This search covers 11 crystals of space group C2 that contain phosphorus. The aim is a bulk modulus of 45.5 GPa, within 7.0 GPa, calculated with PET-OMAD-S in UPET, one crystal after another. The formation energies of the candidates come from earlier calculations and are listed below.

```
candidate       formation energy (eV/atom)
CdHgAs2P2                             0.01
Mg2Cd2P2BrCl                         -0.68
Zn2Sn2Sb3P                           -0.05
Al3Ga6InSb2P12                       -0.24
Al4GaInAs2P4                         -0.44
Cd2SiGeAs2P2                         -0.11
TaNbP2                               -1.07
Al2Ga4As3P3                          -0.40
Ta3Nb3P4N2                           -0.90
Ta3NbP4                              -1.05
Ta3Nb3PN5                            -1.10
```

Among crystals of space group C2 that contain phosphorus, a higher formation energy mostly goes with a lower bulk modulus, according to earlier results. The search uses this to pick candidates.

First candidate: Al2Ga4As3P3. Its bulk modulus comes out at 72.6 GPa.

Too high. We pick Al3Ga6InSb2P12 with a higher formation energy of -0.24 eV/atom and obtain 63.5 GPa.

Since the value is too high, we try Cd2SiGeAs2P2, which has a higher formation energy (-0.11 eV/atom). Result: 68.7 GPa.

The value for Cd2SiGeAs2P2 drifts away from the target. The formation energy guides the search only in part, and we proceed. We need a lower value and turn to CdHgAs2P2, with a higher formation energy of 0.01 eV/atom. It returns 43.4 GPa.

The result meets the target of 45.5 GPa, so this crystal is the answer.